The aim is to find which of 9 crystals of space group Cm has a band gap of 2.71 eV, to within 0.05 eV. The band gap is calculated with PBE in FLEUR MaX-R8.1, one candidate at a time. Each structure had first been relaxed with PBEsol. Each candidate is listed below together with its mean atomic mass, which is already known.

| candidate | mean atomic mass (u) |
|---|---|
| Sc4AlInN6 | 33.8 |
| HfTi | 113.2 |
| AlGa3O6 | 33.2 |
| Ni3Sn2BiSb | 106.3 |
| InSbTe3 | 123.9 |
| Cd6Te5Se | 116.0 |
| Sc3AlInN5 | 34.7 |
| TaWCN | 97.7 |
| TaNb3As2P2 | 83.9 |

For crystals of space group Cm, previous results indicate that the mean atomic mass and the band gap tend to move in opposite directions, a higher mean atomic mass mostly accompanying a smaller band gap. The next candidate is chosen with this in mind.

The first candidate is Ni3Sn2BiSb, with a band gap of 0.00 eV. That falls short, so the next candidate is AlGa3O6, with a lower mean atomic mass of 33.2 u. The calculation gives 2.74 eV. Being within the tolerance, this crystal satisfies the search, and no further candidates are examined.